# Effect of strain along [001] under uniaxial stress on the minimum direct gap of BaCaTi2O6 (P4/mmm)

The question is which strain along [001] under uniaxial stress brings the minimum direct gap of BaCaTi2O6 (P4/mmm) to 1.86 eV, within 0.01 eV. It is answered with PBE in the unnamed plane-wave code. The data set covers -2, -1, 0, +1 and +2 % and no other settings.

First run: at 0 %, 1.90 eV. This is too high. One run does not show which way to go, so a second run is made at −1 %. It gives 1.92 eV.

A linear estimate from the last two runs gives about +2.0 %. We run at the nearest setting, +2 %, and get 1.82 eV. The last two runs give a linear estimate of about +0.8 %. The next run is at +1 %, the nearest available setting. It gives 1.86 eV. This meets the target of 1.86 eV. The setting is +1 %, with 1.86 eV. The search took four runs.

The table below lists all runs described above, in the order they were made.

\begin{tabular}{lr}
\hline
strain (\%) & minimum direct gap (eV) \\
\hline
0 & 1.90 \\
-1 & 1.92 \\
2 & 1.82 \\
1 & 1.86 \\
\hline
\end{tabular}